At which thickness of a film with (001) faces does the mean nearest-neighbour distance of MgS (rock salt) reach 2.553 Å, within 0.002 Å? Calculations with PBEsol in GPAW 26.7.0 answer this. We are restricted to the settings 5.2, 7.8, 10.4 and 12.9 Å, since these are the only ones for which calculations can be run.

The first run, at 7.8 Å, gives 2.544 Å. Too low, then. To learn which way the value moves, a second run is made at 12.9 Å, yielding 2.553 Å. That is within the tolerance, and the search stops here.